**Product of resistivity and mean free path as a selection criterion for crystals that contain zinc**

This entry seeks a crystal with a product of resistivity and mean free path of 33.3 ×10⁻¹⁶ Ω m², within 1.0 ×10⁻¹⁶ Ω m², among 13 crystals that contain zinc. Each candidate is calculated in turn with r2SCAN, using the unnamed plane-wave code.

For each candidate, the volume per atom has already been calculated. The values are as follows.

```
candidate     structure  volume per atom (Å³)
ZnAu          CsCl type                 15.61
BaZnSi         P6_3/mmc                 26.90
Zn2Au      antifluorite                 18.18
LaZnSi         P6_3/mmc                 22.53
Mg2Zn      antifluorite                 21.99
Sc3ZnO            Pm-3m                 16.41
ZnCu          NiAs type                 12.50
ZnPd             P4/mmm                 13.92
NaZnGe           P4/nmm                 20.11
MgZnSn     half-Heusler                 21.60
ZnNiCu2          P4/mmm                 11.51
Y3Zn2Au          P4/mmm                 22.74
La2ZnSi            Amm2                 26.70
```

For crystals that contain zinc, earlier calculations indicate that the product of resistivity and mean free path is mostly larger where the volume per atom is larger. The selection of candidates follows this trend. For Zn2Au, the first candidate, the product of resistivity and mean free path comes out at 8.3 ×10⁻¹⁶ Ω m². The result falls short of the target. The next candidate is therefore BaZnSi, whose volume per atom is larger at 26.90 Å³, and it yields 57.0 ×10⁻¹⁶ Ω m². From the last two results, a linear estimate suggests a volume per atom of about 22.66 Å³. The remaining candidate nearest to this is Y3Zn2Au (22.74 Å³), giving 15.4 ×10⁻¹⁶ Ω m². The value lies below the target, so La2ZnSi, whose volume per atom of 26.70 Å³ is larger, is calculated next, giving 33.7 ×10⁻¹⁶ Ω m². That result is within the tolerance, and this crystal is therefore the one sought.